## Matching a prescribed maximum zone-centre phonon frequency without LO shift within crystals that contain tin

This section identifies which of 13 crystals that contain tin has a maximum zone-centre phonon frequency without LO shift of 679.75 cm⁻¹, within 30.00 cm⁻¹. The maximum zone-centre phonon frequency without LO shift is calculated for one candidate at a time with SevenNet-l3i5 in SevenNet. Values of mean nearest-neighbour distance for the candidates, obtained in earlier calculations, are collected in the table below.

| candidate | mean nearest-neighbour distance (Å) |
|---|---|
| IrSnO4 (Cmmm) | 2.02 |
| Si4Ge3SnC2 (Cm) | 2.07 |
| Ga2Pd3Sn2 (Cm) | 2.63 |
| HfSnPb2O6 (Pmm2) | 2.16 |
| ZnAl6SnN8 (Pm) | 1.91 |
| SiSn3C4 (P-43m) | 2.03 |
| Ca2ZrSnO6 (Amm2) | 2.12 |
| La2CuSnO6 (R-3) | 2.14 |
| CsKSn2Cl6 (P4/mmm) | 3.02 |
| Ni2WSn (Heusler) | 2.64 |
| BaSrTiSnO6 (I-4) | 2.15 |
| Mg4SiSnO8 (P3m1) | 1.88 |
| LiAlSn2O6 (Pmm2) | 1.97 |

Earlier calculations on crystals that contain tin indicate that mean nearest-neighbour distance and maximum zone-centre phonon frequency without LO shift mostly move in opposite directions: a larger mean nearest-neighbour distance usually accompanies a lower maximum zone-centre phonon frequency without LO shift. The candidates are chosen accordingly.

The first candidate is Ca2ZrSnO6, with a maximum zone-centre phonon frequency without LO shift of 774.51 cm⁻¹. This is too high, so a crystal with a larger mean nearest-neighbour distance is taken next: HfSnPb2O6, whose mean nearest-neighbour distance is 2.16 Å. It gives 688.78 cm⁻¹. With its result inside the tolerance, this crystal is the one sought, and no further candidates are examined.